This search uses PBE in VASP 6.6.1 to find the share of Sb replaced by As at which GaAlSb2 (Cm) reaches a longitudinal speed of sound of 4.455 km/s within 0.050 km/s. The calculations can only be run at the following settings: 0, 25, 50, 75 and 100 %.

At 100 %, the starting point, the calculation yields 5.231 km/s. With the starting setting at one extreme and its result too high, the remaining options all lay in one direction. Following that direction, 50 % was run next and gave 4.615 km/s. We are closer but not there yet. Continuing in the same direction to 25 %, we find 4.453 km/s. This meets the target within the tolerance, and the search stops here. All together, three runs were made.